For 12 films that contain nickel, the work function is computed one by one with PBE using GPAW, until a value of 4.49 eV within 0.02 eV is found.

Earlier calculations have given the mean nearest-neighbour distance for every candidate. These values are collected below.

| candidate | crystal structure | film | mean nearest-neighbour distance (Å) |
|---|---|---|---|
| Zr2NiPt(001) | – | 8 Å, Pt at the surface | 2.673 |
| MnNiSb(110) | half-Heusler | 6.3 Å | 2.504 |
| CoNiSiGe(010) | Pmn2_1 | 10.7 Å | 2.325 |
| Ni2WMo2(100) | C2/m | 7.9 Å | 2.558 |
| Cs2Ni3Se4(110) | Fmmm | 5.4 Å | 2.565 |
| Ni3Si2Ge(001) | – | 8 Å, Ge at the surface | 2.297 |
| NiCu2(111) | fluorite | 9.5 Å | 2.350 |
| Fe3Ni5Ru2(110) | – | 9 Å, Ru at the surface | 2.494 |
| Al2CoNi(110) | Pmm2 | 8.7 Å | 2.424 |
| Ni4Mo(110) | I4/m | 8.1 Å | 2.470 |
| NiCu4Ag(010) | Cm | 7.4 Å | 2.516 |
| CoNiSi2As2(11-20) | R3m | 6.1 Å | 2.348 |

The choice is guided by earlier results for films that contain nickel, in which the work function is mostly smaller where the mean nearest-neighbour distance is larger. The first crystal calculated is Cs2Ni3Se4(110), with a work function of 2.90 eV. Too low a value calls for a smaller mean nearest-neighbour distance, and Ni3Si2Ge(001), with 2.297 Å, is calculated next, yielding 4.49 eV. The target, 4.49 eV, is met by this crystal, which is therefore the one sought.